**A wanted elastic constant C12 among crystals of space group P4/nmm**

Question: which of 10 crystals of space group P4/nmm reaches an elastic constant C12 of 132.57 GPa, within 5.00 GPa? Candidates are taken one by one and calculated with PET-OMat-S in UPET 0.3.1.

From previous calculations, the volumes per atom of the candidates are:

| candidate | volume per atom (Å³) |
|---|---|
| TaRuN | 12.181 |
| BaClF | 24.317 |
| ThAl2Au2 | 20.381 |
| LaFeBiO | 21.221 |
| NaMgAs | 23.423 |
| NaGdInHg | 26.258 |
| TiTaCu | 15.733 |
| ZrBrCl | 23.961 |
| LiCdBi | 24.144 |
| CsLiCl2 | 29.529 |

Among crystals of space group P4/nmm, a larger volume per atom has mostly gone with a lower elastic constant C12 in earlier results. The search uses this to pick candidates. The search begins with BaClF, whose elastic constant C12 is 22.66 GPa. Below the target. Next is TiTaCu, with a volume per atom of 15.733 Å³, which is smaller. The calculation gives 135.75 GPa. So this crystal meets the target 132.57 GPa, and no further candidates need to be checked.